Selection from crystals that contain vanadium on the basis of bulk modulus

The task is to find which of 11 crystals that contain vanadium has a bulk modulus of 168 GPa, to within 8 GPa. The bulk modulus is calculated for one candidate at a time with PET-OMat-S in UPET. The table below lists the formation energy of every candidate, as obtained in earlier calculations.

| candidate | structure | formation energy (eV/atom) |
|---|---|---|
| V3Mn3Sn2 | P-6m2 | -0.0053 |
| TiVCo4Sn2 | P4/nmm | -0.2357 |
| NbVAsP | Imm2 | -0.6762 |
| VCrN2 | Pmm2 | -0.9432 |
| TaVMoP3 | P3m1 | -0.7845 |
| V6SnSb | Pm-3 | -0.1394 |
| VMnSbAs | P3m1 | -0.1344 |
| V3As2Se3 | P-62m | -0.2284 |
| HfVSi2 | Pmn2_1 | -0.5901 |
| V3In2N | P4_132 | -0.1280 |
| HfTiV2C2N2 | P4/mmm | -0.9658 |

Among crystals that contain vanadium, a higher formation energy has generally gone with a lower bulk modulus in earlier results, and the search is steered accordingly.

First candidate: V6SnSb, giving a bulk modulus of 153 GPa. The value falls short of the target. We therefore moved to V3As2Se3, whose formation energy is lower at -0.2284 eV/atom, and obtained 68 GPa. V3As2Se3 departs from the rule of thumb, its result lying further from the target, so the formation energy alone is an imperfect guide. Next comes HfVSi2, chosen for its lower formation energy of -0.5901 eV/atom because the last result was too low, and it yields 161 GPa. This crystal meets the requirement, and no further candidates need checking.